Goal: find the biaxial strain in its plane that brings the effective hole mass of As2Te3 (single layer) to 0.327 mₑ within 0.010 mₑ, using r2SCAN calculations in VASP 6.6.1. Runs are available only at 0, +1.2, +2.4 and +4.8 %.

A first calculation at 0 % yields 0.244 mₑ.

I began at one end of the available settings. The value was too low, so the only settings left to try were on one side, and I continued with +2.4 %. It gave 0.352 mₑ.

Since the target falls between the values at 0 % and +2.4 %, I chose +1.2 %, which lies between them, and got 0.291 mₑ.

I found no setting that works. +1.2 % and +2.4 % are adjacent settings whose results bracket 0.327 mₑ, yet both miss it by more than the tolerance. The nearer one is +2.4 %, at 0.352 mₑ. Linear interpolation puts the target at roughly +1.9 %.

Below is a summary of each run mentioned so far, kept in the order they were made.

```
strain (%),hole mass (mₑ)
0,0.244
2.4,0.352
1.2,0.291
```